**Finding a target band gap among crystals of space group Cc**

Here we search 12 crystals of space group Cc for a band gap of 1.6 eV, allowing 0.2 eV. The calculations use HSE06 in VASP 6.6.1 and treat one candidate at a time. All structures had first been relaxed with r2SCAN, and the calculations were then done on those structures.

Each candidate comes with a known mean atomic mass, listed here.

<table>
<tr><th>candidate</th><th>mean atomic mass (u)</th></tr>
<tr><td>Sc4Ga2Ge3O15</td><td>32</td></tr>
<tr><td>Nb2AsP</td><td>73</td></tr>
<tr><td>AlGaInAs3</td><td>73</td></tr>
<tr><td>Nb3AsP2</td><td>69</td></tr>
<tr><td>Cu2HgPbSeS3</td><td>89</td></tr>
<tr><td>MgZnTeSe</td><td>74</td></tr>
<tr><td>ZnSnAsP</td><td>72</td></tr>
<tr><td>Cu2SiSe3</td><td>65</td></tr>
<tr><td>Mg2GeSnO6</td><td>34</td></tr>
<tr><td>HfGeN2O</td><td>59</td></tr>
<tr><td>AlB2N3</td><td>15</td></tr>
<tr><td>SnSeS</td><td>77</td></tr>
</table>

The choice is guided by what earlier results show for crystals of space group Cc. Within this group, a higher mean atomic mass mostly comes with a smaller band gap.

Our starting candidate is ZnSnAsP. Its band gap turns out to be 1.1 eV. Since the value is too low, the next candidate should have a lower mean atomic mass. We take Cu2SiSe3, with 65 u, which gives 1.4 eV. The result lies within the tolerance, which makes this the crystal sought. No further candidates need to be checked.